## Searching over the biaxial strain in the (100) plane for a target mean nearest-neighbour distance in Zr2TaMoC4 (C2/m)

In this example we ask at which biaxial strain in the (100) plane the mean nearest-neighbour distance of Zr2TaMoC4 (C2/m) reaches 2.253 Å, within 0.003 Å. We answer the question with calculations using PET-OMat-S in UPET 0.3.1. The available settings are limited to -3, -1.5, 0, +1.5 and +3 %, and the answer must be sought among these.

At +3 %, the calculated value is 2.282 Å. Our result is too high, and we use what is known to decide the next step. As stretching a crystal usually moves its atoms apart, the appropriate setting is 0 %. With it we obtain 2.254 Å. With this result the target is met within the tolerance. In total the search required two runs.